This search covers 16 crystals that contain neodymium. The target is a maximum atomic spin moment of 6.06 μB, within 0.10 μB, calculated with PBEsol in the unnamed plane-wave code for one candidate at a time.

For each candidate, previous calculations provide the mean nearest-neighbour distance, as shown below.

| candidate | mean nearest-neighbour distance (Å) |
|---|---|
| NdFeAsO (P4/nmm) | 2.2828 |
| NdSmZn2 (Heusler) | 3.1271 |
| Nd2MnO4 (Fmmm) | 2.0991 |
| NdSm (NiAs type) | 3.5595 |
| NdCdPd (P-62m) | 2.8893 |
| NdS (rock salt) | 2.8378 |
| Nd2CoO4 (Fmmm) | 2.0664 |
| Nd2SeO2 (P-3m1) | 2.4543 |
| NdB6 (Pm-3m) | 1.8388 |
| Nd2NiO4 (Fmmm) | 2.0662 |
| NdAl2BO6 (R32) | 1.7003 |
| PaBa2NdO6 (Fm-3m) | 2.3633 |
| NdBC (I4mm) | 1.7597 |
| Nd2TeS2 (P-3m1) | 2.8488 |
| CaNdMg4 (F-43m) | 3.2423 |
| Nd2AlFeO6 (Fm-3m) | 2.0133 |

Among crystals that contain neodymium, a larger mean nearest-neighbour distance has in earlier results mostly gone with a larger maximum atomic spin moment. The search makes use of this.

1. Starting with PaBa2NdO6, the result is 2.84 μB.
2. Since the result is too low, NdSm is chosen next for its larger mean nearest-neighbour distance of 3.5595 Å. The result is 6.08 μB.

With the target at 6.06 μB, this result is close enough, and the search concludes with this crystal.